The aim is to find, among 13 crystals of space group P-3m1, a crystal whose mean nearest-neighbour distance is 1.4384 Å within 0.0400 Å. We use SevenNet-0+D3(BJ) in SevenNet 0.13.0 and calculate one candidate at a time. For guidance, the table below gives the known mean atomic mass of each candidate.

| candidate | mean atomic mass (u) |
|---|---|
| BaSr2MgGe2O8 | 43.58 |
| ZrHf2Se6 | 102.45 |
| AlGa2InO6 | 37.72 |
| ZrHf2S6 | 71.17 |
| ZrHfS4 | 66.33 |
| Mg2H2O3 | 14.09 |
| ZrMo2O8 | 37.37 |
| Ca2NCl | 32.40 |
| MgB2F8 | 17.99 |
| Ga2InBiO6 | 55.92 |
| AlGaCu2O4 | 35.97 |
| BaMgAg2P2O8 | 40.52 |
| La2SeO2 | 77.76 |

In earlier results for crystals of space group P-3m1, a higher mean atomic mass usually came with a larger mean nearest-neighbour distance. The search makes use of this. First we calculate ZrMo2O8 and obtain 1.8099 Å. We need a lower value, so we choose Mg2H2O3 with its lower mean atomic mass of 14.09 u. It gives 1.4499 Å. That meets the target: Mg2H2O3, with 1.4499 Å, found after two runs.